# The density of crystals that contain sulfur and the search for a target value

The aim is to find which of 11 crystals that contain sulfur has a density of 4.456 g/cm³, within 0.200 g/cm³. The density is calculated for one candidate at a time with PET-OMAD-S in UPET. The mean atomic mass is already known for each candidate and is listed in the table below.

| candidate | structure | mean atomic mass (u) |
|---|---|---|
| Sn2SN2 | P6_3/mmc | 59 |
| Li2S | Pn-3m | 15 |
| Zn2Cd3Se2S3 | Cm | 72 |
| Li8SO3 | Pm-3m | 11 |
| Na2S | Pnma | 26 |
| Hg3Pb3TeSe2S3 | P31m | 134 |
| GeSnSeS | R3m | 76 |
| TaInSe2S2 | P2_1/c | 86 |
| Zn4CdS5 | I-4m2 | 53 |
| YAg2PS4 | C2/m | 58 |
| Sr4Te3S | Pm-3m | 96 |

Earlier results for crystals that contain sulfur show that those with a higher mean atomic mass mostly have a higher density. This was used to guide the choice of the next candidate.

We start with TaInSe2S2, which gives a density of 6.779 g/cm³.

The value lies above the target. The next candidate, Zn4CdS5, has a lower mean atomic mass of 53 u and gives 4.384 g/cm³.

The result matches the target of 4.456 g/cm³ within the tolerance, so this crystal is the one sought.